We search among 15 films with (010) faces that contain germanium for one with a work function of 4.03 eV. A difference of 0.03 eV is allowed. Each candidate is calculated in turn with PBEsol in VASP.

The table shows the mean nearest-neighbour distance for each candidate. These values come from earlier calculations.

| candidate | crystal structure | film | mean nearest-neighbour distance (Å) |
|---|---|---|---|
| Ti2SiGe(010) | C2/m | 7.3 Å | 2.61 |
| W3Si4Ge2(010) | Fmm2 | 6.9 Å | 2.54 |
| Cu2GeSe3(010) | Cc | 5.9 Å | 2.38 |
| NiPdSiGe(010) | Pmc2_1 | 17.7 Å | 2.35 |
| TiSiGe(010) | Fdd2 | 4.3 Å | 2.48 |
| NiPtSiGe(010) | P2_1/m | 7.1 Å | 2.31 |
| Pd2SiGe(010) | P2_1/m | 6.9 Å | 2.40 |
| TiTaGe2(010) | Amm2 | 7.5 Å | 2.62 |
| CoNiSiGe(010) | P2_1/m | 8.1 Å | 2.25 |
| NiGe(010) | Pnma | 5.1 Å | 2.31 |
| TiNbGe2(010) | Cmmm | 7.0 Å | 2.61 |
| Ti5Si2Ge8(010) | – | 11 Å, Si at the surface | 2.59 |
| PdIrGe2(010) | Pmc2_1 | 12.4 Å | 2.45 |
| SiGeSn2(010) | Fmm2 | 5.3 Å | 2.61 |
| Co4SiGe(010) | P2_1/m | 7.4 Å | 2.31 |

For films with (010) faces that contain germanium, earlier results link mean nearest-neighbour distance and work function. Where the mean nearest-neighbour distance is larger, the work function is mostly smaller. This helps us pick candidates.

First we calculate W3Si4Ge2(010). Its work function is 4.40 eV. This is too high. So we pick a crystal with a larger mean nearest-neighbour distance: TiTaGe2(010), with 2.62 Å. It gives 3.79 eV. A linear estimate through the two most recent results gives a mean nearest-neighbour distance of about 2.59 Å. Of the candidates still available, Ti5Si2Ge8(010) lies nearest at 2.59 Å, and its result is 4.65 eV. The value is above the target. Next comes Ti2SiGe(010), whose mean nearest-neighbour distance is larger at 2.61 Å. The result is 4.05 eV. This is the crystal we want. It took four runs to find it.